**Choice of shear strain ε_xy for a set energy above the undeformed crystal of HfO2 (fluorite)**

Which shear strain ε_xy gives HfO2 (fluorite) an energy above the undeformed crystal of 2.9 meV/atom? The tolerance is 0.2 meV/atom. Runs with PBEsol in the unnamed code settle this. Runs are available only at the following settings: +0.29, +0.57, +0.86, +1.14, +1.43, +1.71 and +2 %.

The search starts at +0.29 %. The value there is 0.1 meV/atom. The value so far is too low. It is known that the energy rises as the crystal is deformed further. The next setting is chosen on the side this points to. That setting is +0.57 %. It gives 0.3 meV/atom.

The trend is right but incomplete. The run at +1.14 %, further along, gives 1.2 meV/atom. The direction was right, the step too short. A run at +1.71 % goes further. The result is 2.8 meV/atom. This is close enough to the target. No further runs are needed.